How the strain along [001] under uniaxial stress sets the density of NaZnP (P4/nmm)

The aim here is to find the strain along [001] under uniaxial stress at which NaZnP (P4/nmm) has a density of 3.53 g/cm³, to within 0.01 g/cm³, using PBEsol in VASP. The choice is restricted to the settings -3, -1.5, 0, +1.5 and +3 %, since runs are possible at these values only.

The search begins at 0 %, with a result of 3.60 g/cm³. So far the value is too high. Since stretching a crystal usually lowers its density, the next run moves to the side that this points to, with +1.5 %, and gives 3.57 g/cm³. A linear estimate from the last two results puts the target near +3.5 %. We therefore run at +3 %, the closest available setting, and obtain 3.53 g/cm³. With the result inside the tolerance around the target of 3.53 g/cm³, the search is complete.